**Adjustment of biaxial strain in the (100) plane to reach a chosen minimum direct gap for Sc5InN6 (C2/m)**

The question addressed here is at which biaxial strain in the (100) plane the minimum direct gap of Sc5InN6 (C2/m) equals 1.17 eV to within 0.01 eV. Calculations with WC in SIESTA are used to answer it. The available runs are restricted to the settings -1, -0.5, 0, +0.5 and +1 %.

A first calculation at -1 % gives 1.13 eV.

Because the initial run was made at the extreme setting and its value was too low, the search could continue in one direction only. At 0 % the value is 1.20 eV.

A straight line through the last two runs reaches the target at about -0.43 %. The nearest available setting is -0.5 %, which gives 1.17 eV.

This lies within the tolerance, and the search is complete after three runs.